### On finding a specified volume per atom among crystals of space group R3m

Among 11 crystals of space group R3m, we seek a crystal whose volume per atom equals 26.0 Å³ to within 0.5 Å³. Candidates are calculated one after the other with LDA, using GPAW 26.7.0.

The following table lists the candidates together with the mean atomic mass of each, already known.

| candidate | mean atomic mass (u) |
|---|---|
| SbAsTe2S | 97 |
| Al3GaSb3As | 74 |
| Ge3Sn | 84 |
| GeSnTe2 | 112 |
| Al2PN | 25 |
| ZnHgSe2 | 106 |
| ZnSiN2 | 30 |
| MgZnS2 | 38 |
| SiGe3 | 61 |
| BiSbSe3 | 114 |
| AlAgSeS | 61 |

Within crystals of space group R3m, those with a higher mean atomic mass have in earlier results mostly shown a larger volume per atom. The next candidate is chosen with this in mind.

Starting with Al2PN, one obtains 14.6 Å³. Since the value is too low, the search moves to a higher mean atomic mass and takes SbAsTe2S (97 u), which yields 25.7 Å³. The crystal sought has thereby been found, after two runs in total.